This search targets a minimum direct gap of 1.536 eV (within 0.007 eV) for AgSbCl4 (C2/m) by varying the biaxial strain in the (100) plane. All runs use PBE+D3(BJ) in the unnamed plane-wave code. The settings available to me were 0, +1, +2 and +3 %, and I have no results in between.

I start at 0 % and obtain 1.636 eV. My first result, obtained at one limit of the settings, exceeded the target. With only one direction left to explore, I ran +2 % next and obtained 1.551 eV. The last step went in the right direction but not far enough, so I continue to +3 %. This gives 1.516 eV. I end this search without a suitable setting. The target of 1.536 eV falls between the results of the neighbouring settings +2 % and +3 %, and both lie outside the tolerance. The better of them is +2 %, giving 1.551 eV. A straight-line estimate between them puts the target near +2.4 %.